Finding a given band gap among crystals of space group Cmcm

Which of 11 crystals of space group Cmcm has a band gap of 1.37 eV within 0.20 eV? Candidates calculated in turn with HSE06@PBE using GPAW 26.7.0. Crystal structures were relaxed with PBEsol before these calculations. Mean atomic mass of each candidate, already known:

```
candidate,mean atomic mass (u)
K2AgAs,65.2
Li2TeO4,29.4
SrZrO3,45.4
MgAl2O4,20.3
InI,120.9
LiH2ClO,12.1
ZnSi2O5,25.2
TlCl,119.9
NaPF4,21.7
Ca4SbPO,47.0
BiPO4,50.7
```

Among crystals of space group Cmcm, those with a higher mean atomic mass have mostly had a smaller band gap in earlier results, so the search uses mean atomic mass as a guide.

First candidate: TlCl. Band gap: 2.90 eV. Too high, so the search moves to a higher mean atomic mass. InI, with 120.9 u, gives 1.30 eV. Accepted as the crystal looked for. Total: two runs.